Goal: among 11 crystals with the rock-salt structure that contain oxygen, one with an elastic constant C12 of 155 GPa, within 5 GPa. Candidates run one by one with PBEsol in VASP. Earlier calculations give the formation energy of each candidate:

```
candidate,formation energy (eV/atom)
PbO,-1.05
LaO,-2.99
EuO,-2.98
BeO,-2.42
SrO,-2.83
FeO,-0.90
CoO,-0.56
CuO,-0.51
MgO,-2.82
CaO,-3.09
ZnO,-1.38
```

The choice is guided by earlier results for crystals with the rock-salt structure that contain oxygen: where the formation energy is higher, the elastic constant C12 is mostly higher.

1. First candidate: CaO, elastic constant C12 59 GPa.
2. The value lies below the target, and a candidate with a higher formation energy is taken: ZnO (-1.38 eV/atom), which gives 152 GPa.

It is within tolerance, so this is the crystal sought.